**Searching among crystals of space group R-3m that contain antimony for a chosen density of states near the Fermi level**

The question is which of 10 crystals of space group R-3m that contain antimony has a density of states near the Fermi level of 0.871 states/eV per atom, to within 0.020 states/eV per atom. Candidates are calculated one after the other with PBEsol in CP2K. The mean nearest-neighbour distance of every candidate is known from earlier calculations. The following table collects these values.

```
candidate  mean nearest-neighbour distance (Å)
V3BiSb                                  2.6156
HgSbSe2                                 2.9322
HgSbS2                                  2.8187
Ta3Sb2                                  2.8644
GeSb2Te4                                3.0204
MgGeSb2                                 2.9294
Mo3Sb2                                  2.7326
V3Sb2                                   2.6402
InSb                                    3.0462
CuSbTe2                                 2.8774
```

In crystals of space group R-3m that contain antimony, the density of states near the Fermi level and the mean nearest-neighbour distance have mostly varied in opposite directions in earlier results. The search relies on this tendency when choosing candidates.

1. For the first candidate, HgSbS2, the density of states near the Fermi level is 0.483 states/eV per atom.
2. Since the result is too low, a candidate with a smaller mean nearest-neighbour distance is chosen. V3BiSb has a mean nearest-neighbour distance of 2.6156 Å and gives 0.991 states/eV per atom.
3. A linear estimate from the last two results places the target near a mean nearest-neighbour distance of 2.6636 Å. The closest remaining candidate is V3Sb2, at 2.6402 Å. Its result is 0.867 states/eV per atom.

This crystal is therefore the one sought, and the search ends.